The task is to find, among 13 crystals of space group Pmmm that contain germanium, one with a density of states near the Fermi level of 0.578 states/eV per atom within 0.020 states/eV per atom. Each candidate is calculated in turn with r2SCAN in VASP.

The mean nearest-neighbour distance of each candidate is known from earlier calculations:

| candidate | mean nearest-neighbour distance (Å) |
|---|---|
| Zr2SiGe | 2.74 |
| ZrNbSiGe | 2.68 |
| Ti3VSi2Ge2 | 2.58 |
| Ti2V2Si3Ge | 2.54 |
| Ti3NbSi2Ge2 | 2.60 |
| ZrMoSiGe | 2.67 |
| HfTi3Ge4 | 2.63 |
| CdGeB4 | 2.07 |
| V2SiGe | 2.50 |
| Ti3WSi2Ge2 | 2.58 |
| ZrHfSiGe | 2.72 |
| Cd2Ge2TeS3 | 2.75 |
| TiVGe2 | 2.58 |

Since earlier results for crystals of space group Pmmm that contain germanium mostly pair a larger mean nearest-neighbour distance with a lower density of states near the Fermi level, this trend directs the search.

Candidate one, V2SiGe, has a density of states near the Fermi level of 0.673 states/eV per atom.

That is too high, so a crystal with a larger mean nearest-neighbour distance comes next: Ti3VSi2Ge2, with a mean nearest-neighbour distance of 2.58 Å. It gives 0.583 states/eV per atom.

The search therefore ends here, after two runs, with the crystal that reaches 0.578 states/eV per atom.